This search looks for the biaxial strain in the (110) plane at which the mean nearest-neighbour distance of Mg4VN4 (P-43m) hits 2.071 Å to within 0.002 Å, using PET-OMat-S as implemented in UPET. Runs are possible only at -2.4, -1.2, 0, +1.2 and +2.4 %.

Our first setting is 0 %. It gives 2.061 Å.

The value so far is too low. Since stretching a crystal usually moves its atoms apart, the next setting to try is +1.2 %, which gives 2.068 Å.

Going further in the same direction, we run at +2.4 % and obtain 2.076 Å.

Between the neighbouring settings +1.2 % and +2.4 % the result passes through 2.071 Å, but neither run lands within the tolerance. The nearest is +1.2 % with 2.068 Å. A straight line between the two results puts the crossing at about +1.7 %. No setting is found.